The search covers 10 crystals that contain iron. The goal is an elastic constant C11 of 191.8 GPa, within 5.0 GPa. Each candidate is calculated in turn with PET-OMat-S in UPET.

The table below gives the volume per atom of each candidate, taken from earlier calculations.

\begin{tabular}{lr}
\hline
candidate & volume per atom (Å³) \\
\hline
FeCuSi4 (R-3m) & 13.57 \\
CaMnFeP2 (I-4m2) & 14.71 \\
Fe2Ni5Pt (P4/mmm) & 11.72 \\
Fe3GeC (Pm-3m) & 10.32 \\
ZrFe6Si6 (P6/mmm) & 12.34 \\
Fe2Co3Ge (P-3m1) & 11.67 \\
Ga2Fe9Si (I4/mmm) & 11.51 \\
MnFe2 (P-3m1) & 11.16 \\
LaFeSO2 (P4/mmm) & 15.31 \\
GdFe2Ge2 (I4/mmm) & 16.49 \\
\hline
\end{tabular}

Earlier results on crystals that contain iron give a trend. Where the volume per atom is larger, the elastic constant C11 is mostly lower. The choice of candidate follows it.

The first candidate is Ga2Fe9Si. Its elastic constant C11 comes out at 264.1 GPa. This is above the target. A candidate with a larger volume per atom is needed, and FeCuSi4 (13.57 Å³) is chosen. It gives 193.6 GPa. This crystal meets the target of 191.8 GPa. The search stops here.